The target is an ionisation energy of 6.5 eV, with a tolerance of 0.1 eV. The candidates are 8 single layers that contain chlorine. The ionisation energy comes from PW91 calculations in SIESTA 5.4.2, one crystal at a time. The table lists the band gap of each candidate, taken from earlier calculations.

```
candidate	band gap (eV)
LuCl3	5.129
ScCl3	3.837
Al2Cl5F	5.301
CrBr2Cl	1.523
AlCl3	5.349
PbCl2	3.083
CrCl3	1.765
LaCl3	4.513
```

Among single layers that contain chlorine, those with a larger band gap mostly have a higher ionisation energy. The search uses this as a guide.

The first candidate is Al2Cl5F. Its ionisation energy comes out at 7.6 eV.

This is too high. A crystal with a smaller band gap is next: PbCl2, with 3.083 eV. It gives 7.5 eV.

Above the target. The search turns to CrBr2Cl, whose band gap is 1.523 eV, a smaller value. Its result is 6.5 eV.

The search ends with this crystal, after three runs. Its result is within the tolerance.